Finding the biaxial strain in the (0001) plane that gives MgZnO2 (P3m1) the volume per atom I want

The question is at which biaxial strain in the (0001) plane the volume per atom of MgZnO2 (P3m1) reaches 12.186 Å³, within 0.010 Å³, and PET-OMat-S calculations in UPET are used to find it. We can run the calculation at -1, -0.5, 0, +0.5 and +1 % and at no other setting.

The search begins at +0.5 %, which gives 12.378 Å³. The value so far is too high, and since stretching a crystal usually gives it more volume, the next setting to try is −0.5 %, which gives 12.256 Å³. A linear estimate from the last two results points to roughly −1.07 %. Running at −1 %, the nearest setting to that, gives 12.191 Å³. That is within the tolerance of the target, so the search stops here.